Screening crystals of space group P4/nmm that contain zinc for a chosen elastic constant C12

Goal: find, among 9 crystals of space group P4/nmm that contain zinc, one with an elastic constant C12 of 18.93 GPa (±2.00 GPa). Each candidate is calculated in turn with PET-OMat-S in UPET. Previous calculations provide the mean nearest-neighbour distance for each candidate, listed below.

\begin{tabular}{lr}
\hline
candidate & mean nearest-neighbour distance (Å) \\
\hline
LaZn2GaAs & 2.6846 \\
BaZn2Ga2 & 2.8327 \\
MnZnGe & 2.5283 \\
NaZnGe & 2.7817 \\
LaZn2AlAs & 2.6966 \\
NaZnAs & 2.7614 \\
CaMnZn & 2.7664 \\
LaZn2SnAs & 2.7585 \\
ZnCr4Ga & 2.4780 \\
\hline
\end{tabular}

Earlier results for crystals of space group P4/nmm that contain zinc show that a larger mean nearest-neighbour distance mostly goes with a lower elastic constant C12, which guides the choice here. First up: LaZn2AlAs, giving 49.25 GPa. Since the value is too high, the next candidate is BaZn2Ga2, whose mean nearest-neighbour distance is larger (2.8327 Å). Result: 16.96 GPa. This crystal fits, so the search stops.